The aim is to find the biaxial strain in the (001) plane at which the density of ZrHf3Te3Se5 (Pm) comes to 7.625 g/cm³, within 0.020 g/cm³. Calculations with PET-MAD-S 1.6+D3(BJ) in UPET are used for this. Runs may be made at -4.5, -3, -1.5 and 0 %. No other settings are possible.

Starting at -1.5 %, the result is 7.311 g/cm³. As stretching a crystal usually lowers its density, and the present result is too low, the setting -4.5 % lies on the appropriate side. Its run gives 7.634 g/cm³. This is within the tolerance, and the search ends here. For exactly 7.625 g/cm³, interpolation between the runs gives a setting of about -4.42 %.